Finding the biaxial strain in the (001) plane that gives Ge2N2O (Cmc2_1) the wanted band gap

At which biaxial strain in the (001) plane does the band gap of Ge2N2O (Cmc2_1) reach 2.99 eV, within 0.01 eV? We answered this with calculations using PBE in GPAW 26.7.0. Each structure was first relaxed with PBEsol, and these calculations started from the result. Calculations are available only at -1.6, -0.8, 0, +0.8 and +1.6 %, so the answer is limited to these settings.

Starting at +1.6 %, we obtain 2.70 eV. With the first run at an extreme setting giving too low a value, there was only one way to go, and +0.8 % was run next, giving 2.80 eV. The last two runs, joined by a straight line, suggest roughly −0.72 %, and the nearest setting we could use, −0.8 %, yields 2.94 eV. A linear estimate from the last two runs points to about −1.37 %. We used −1.6 %, as near to this as possible, and found 2.99 eV. This is within the tolerance, which ends the search after four runs.